Finding the strain along [0001] under uniaxial stress that gives MgZn3O4 (P3m1) a desired band gap

At which strain along [0001] under uniaxial stress does the band gap of MgZn3O4 (P3m1) come to 2.52 eV, within 0.01 eV? We settle this by calculations with G0W0@PBEsol in VASP. Before these calculations, all structures were relaxed with PBEsol. Calculations are available only at the following settings: 0, +1.5, +3 and +4.5 %.

Starting at 0 %, the result is 2.54 eV. Starting at the limit of the range, the first run gave too high a value. The remaining settings all lie on one side of it. Of these, +1.5 % comes next. Its run gives 2.48 eV. The two neighbouring settings 0 % and +1.5 % bracket the target of 2.52 eV, and neither comes within the tolerance. The nearer result belongs to 0 % and equals 2.54 eV. Drawing a straight line between the two results suggests that the target would be reached at about +0.5 %.